Tuning the density of Mg (hcp) through the pressure

To find the pressure at which Mg (hcp) attains a density of 1.935 g/cm³, within 0.010 g/cm³, we performed a series of PBE calculations with SIESTA. Since runs are possible only at 0, 2, 4 and 8 GPa, the answer is restricted to these values.

At 2 GPa, the initial run gives 1.854 g/cm³. It is known that pressure raises the density. As the current result was too low, this pointed to 4 GPa as the next setting, and the run there gave 1.931 g/cm³. This is close enough to the target of 1.935 g/cm³ to fall within the tolerance, which ended the search.